I wanted the biaxial strain in the (0001) plane at which AlBAs2 (R3m) has a longitudinal speed of sound of 6.383 km/s, to within 0.010 km/s. To find it, I ran PBEsol in Quantum ESPRESSO. The only settings available for runs are -0.8, 0, +0.8 and +1.6 %.

The first run, at 0 %, gives 6.303 km/s.

The result is too low. I made a second run at +0.8 % to find the direction, and it gives 6.227 km/s.

From a linear estimate over the last two runs, the target should be near −0.84 %. The nearest setting I can use is −0.8 %: 6.377 km/s.

This meets the target of 6.383 km/s within the tolerance, and I stopped after three runs.